We seek, among 13 crystals that contain bromine, a crystal whose minimum direct gap is 4.773 eV to within 0.100 eV. Each candidate is calculated in turn using G0W0@PBE in VASP 6.6.1. The geometries used here come from an earlier relaxation with r2SCAN+D3(BJ). The mean atomic mass is already known for each candidate:

| candidate | structure | mean atomic mass (u) |
|---|---|---|
| SrPbBr4 | P4/nmm | 102.4 |
| PBr3 | P6_3 | 67.7 |
| K2SrH2Br2 | P4/mmm | 46.8 |
| AuBr | P4_2/ncm | 138.4 |
| SrSnBr4 | P4/nmm | 87.7 |
| TeBr | C2/m | 103.8 |
| SnPbBr6 | P312 | 100.7 |
| HgBr | I4/mmm | 140.2 |
| PbBr4 | P-43m | 105.4 |
| SnBr4 | P-43m | 87.7 |
| ZrBr4 | P2/c | 82.2 |
| ZrPbBr6 | P312 | 97.2 |
| MgZnBrN | R3m | 45.9 |

In earlier results for crystals that contain bromine, crystals with a higher mean atomic mass mostly have a smaller minimum direct gap. This rule, which applies to crystals that contain bromine, directs the search. The first candidate is SnBr4. Its minimum direct gap comes out as 4.098 eV. This is too low, so a crystal with a lower mean atomic mass is tried next: PBr3, whose mean atomic mass is 67.7 u. It gives 5.006 eV. A linear estimate based on the last two runs points to a mean atomic mass of about 72.8 u. ZrBr4, at 82.2 u, is the nearest remaining choice and gives 4.795 eV. The result meets the target of 4.773 eV, so this is the crystal that was looked for.